We look for the pressure at which In3Pd8Sn (P-6m2) has a lattice parameter a of 4.50 Å, within 0.01 Å. All runs use PBE in VASP 6.6.1. Calculations can be run at 0, 4, 8 and 12 GPa and at no other settings.

At 0 GPa, the first run gives 4.58 Å. It is known that pressure usually shortens the lattice parameters. With the value too high, the next setting is 8 GPa, and it gives 4.50 Å. The result meets the target of 4.50 Å within tolerance, and the search is complete.